### Controlling the density of AlW2N3 (Immm) with the pressure

The question is at which pressure the density of AlW2N3 (Immm) reaches 13.13 g/cm³, within 0.03 g/cm³. I answered it with PET-MAD-S 1.6 calculations in UPET. The set of possible settings is fixed: 0, 4, 8, 12 and 16 GPa.

The first run is at 16 GPa and gives 13.37 g/cm³.
So far the value is too high. The next setting follows from the fact that pressure raises the density, which points to 8 GPa. Its result is 13.08 g/cm³.
With the target between the values at 8 GPa and 16 GPa, the next setting is 12 GPa. The result there is 13.23 g/cm³.
There is no setting between 8 GPa and 12 GPa, and the target of 13.13 g/cm³ sits between their results without either being within the tolerance. The closest is 8 GPa, giving 13.08 g/cm³. A linear estimate for the target is about 9.3 GPa.